**Which of the films that contain lithium has the required minimum direct gap**

Among 14 films that contain lithium, we want the one whose minimum direct gap lies within 0.100 eV of 0.864 eV. We calculate the minimum direct gap for one candidate at a time with PBE, using the unnamed code.

For each candidate we already have the mean nearest-neighbour distance from previous calculations, as listed here:

```
candidate	crystal structure	film	mean nearest-neighbour distance (Å)
Li2S(110)	antifluorite	6.1 Å	2.4059
Li5Zn7In2P7(110)	–	14 Å, In at the surface	2.4917
CaLiAs(10-10)	P-62m	18.6 Å	2.8013
LiTaO3(11-20)	R3c	5.2 Å	1.8695
LiNbO3(10-11)	R-3	8.7 Å	1.8893
LiLaTiO4(100)	P4/nmm	3.8 Å	1.9853
Na3LiI4(10-10)	R-3m	5.2 Å	2.9633
Li2Se(111)	antifluorite	17.4 Å	2.5776
LiSiNO(100)	Pca2_1	13.1 Å	1.7090
Li4CuAgSb2(11-20)	R3m	9.2 Å	2.6644
BaLi2GeS4(100)	I-42m	6.7 Å	2.3921
LiBr(001)	rock salt	13.8 Å	2.6802
LiCuS(11-20)	P6_3/mmc	7.8 Å	2.2980
Li2GeO3(100)	Cmc2_1	4.8 Å	1.8033
```

For films that contain lithium, previous results indicate that the minimum direct gap mostly falls as the mean nearest-neighbour distance rises: a larger mean nearest-neighbour distance tends to mean a smaller minimum direct gap. The choice of candidate follows this trend. The first candidate is LiTaO3(11-20), and its minimum direct gap comes out at 3.911 eV. That is above the target, so the next candidate should have a larger mean nearest-neighbour distance: CaLiAs(10-10), whose mean nearest-neighbour distance is 2.8013 Å. It gives 0.876 eV. This is close enough to the target, and the search among the candidates ends here after two runs.